The following question is considered: which of 9 crystals of space group Cmcm has a formation energy of -0.5279 eV/atom, within 0.0800 eV/atom? The formation energy is obtained with r2SCAN in the unnamed plane-wave code, one candidate after another. The candidates are listed below together with their mean atomic mass, which is already known.

| candidate | mean atomic mass (u) |
|---|---|
| BiPS4 | 61.37 |
| BiPO4 | 50.66 |
| HfSi2 | 78.22 |
| BiPSe4 | 92.64 |
| CaSeO4 | 30.51 |
| BaZnO2 | 58.68 |
| FePbO2 | 73.76 |
| NbB | 51.86 |
| ZrCu2 | 72.77 |

The choice is guided by a trend seen in earlier results for crystals of space group Cmcm: among them, a higher mean atomic mass mostly goes with a higher formation energy. The search begins with BaZnO2, and its formation energy is found to be -2.2554 eV/atom. A crystal with a higher mean atomic mass is needed because the last value is too low. The choice falls on HfSi2 (mean atomic mass 78.22 u), which gives -0.5623 eV/atom. With this, the crystal that was sought has been found.